## The longitudinal speed of sound of crystals of space group P-4m2 and the search for a match

There are 11 crystals of space group P-4m2 to choose from. We want one with a longitudinal speed of sound of 9.28 km/s, give or take 0.20 km/s. Each candidate is calculated in turn with r2SCAN in VASP.

The volume per atom of every candidate is already known from earlier calculations. Here they are.

| candidate | volume per atom (Å³) |
|---|---|
| AlBAs2 | 18.1 |
| In4Sb3As | 33.5 |
| HgCdTe2 | 35.4 |
| AlInB2N4 | 9.0 |
| In2AsN | 21.4 |
| InAlN2 | 12.8 |
| Hg4Te3Se | 34.1 |
| HgCdSe2 | 29.3 |
| InBAs2 | 20.3 |
| AlInAs2 | 25.5 |
| AlInP2 | 22.9 |

The choice follows a trend seen in earlier results for crystals of space group P-4m2. In these crystals, the longitudinal speed of sound mostly falls as the volume per atom rises. A larger volume per atom usually means a lower longitudinal speed of sound.

We start with In4Sb3As. The result is 3.84 km/s. Too low. AlInB2N4 has a smaller volume per atom, namely 9.0 Å³, so it comes next. It gives 9.34 km/s. That is close enough to 9.28 km/s. The search among the crystals ends here.